# A search of crystals of space group R-3m for a target formation energy

This section shows how to search a set of 8 crystals of space group R-3m for a formation energy of −0.283 eV/atom, within 0.020 eV/atom. The formation energy of each candidate is calculated in turn with PBEsol in SIESTA 5.4.2.

We start from earlier calculations, which provide the mean nearest-neighbour distance of each candidate. The following table summarizes them.

\begin{tabular}{lr}
\hline
candidate & mean nearest-neighbour distance (Å) \\
\hline
SrCa & 3.952 \\
InPb & 3.415 \\
ZnSnTe2 & 2.956 \\
NaN3 & 1.530 \\
TaWC2 & 2.194 \\
Sc3GaN4 & 2.202 \\
GaInN2 & 2.203 \\
GaCuS2 & 2.216 \\
\hline
\end{tabular}

To choose among the candidates, we can draw on earlier results for crystals of space group R-3m. In these, crystals with a larger mean nearest-neighbour distance mostly have a higher formation energy.

We begin with ZnSnTe2. Its formation energy comes out as −0.188 eV/atom.

The result lies above the target. We therefore turn to GaInN2, which has a smaller mean nearest-neighbour distance of 2.203 Å, and obtain −0.154 eV/atom.

The value for GaInN2 lies further from the target than before, so the mean nearest-neighbour distance cannot be the only consideration. We nevertheless continue with the search. We are above the target, so we look for a smaller mean nearest-neighbour distance. The choice falls on TaWC2, with 2.194 Å, which gives −0.284 eV/atom.

This completes the search: TaWC2 reaches −0.284 eV/atom, which meets the target. It took three runs in all.